Among 9 crystals of three elements, which reaches an estimated Vickers hardness of 5.0 GPa to within 0.2 GPa? Calculations with the unnamed plane-wave code at the r2SCAN level, one crystal at a time, decide it. Earlier calculations give the mean nearest-neighbour distance of each candidate:

| candidate | structure | mean nearest-neighbour distance (Å) |
|---|---|---|
| AlB2Sb3 | C222_1 | 2.359 |
| Si9Ge2Sn | Cm | 2.377 |
| GeSn5N8 | I-4 | 1.973 |
| Al3GaP4 | Pm | 2.367 |
| GaIn3N4 | P-43m | 2.044 |
| InAlSb2 | I-42d | 2.716 |
| Ga2AsP | Pmn2_1 | 2.382 |
| Al4As3P | Amm2 | 2.418 |
| Al3InN4 | P-43m | 1.938 |

Earlier results show that, for crystals of three elements, the estimated Vickers hardness is mostly lower when the mean nearest-neighbour distance is larger. This guides which candidate comes next. For Al3GaP4, the first candidate, the result is 7.8 GPa. Too high. Next is InAlSb2, with the larger mean nearest-neighbour distance of 2.716 Å, giving 4.1 GPa. Below the target, hence Al4As3P next, whose mean nearest-neighbour distance of 2.418 Å is smaller. Result: 7.0 GPa. No untried candidate has a mean nearest-neighbour distance between 2.418 Å and 2.716 Å, the range indicated by the results and the search rule. The search therefore ends after three runs without a match, with InAlSb2 closest at 4.1 GPa.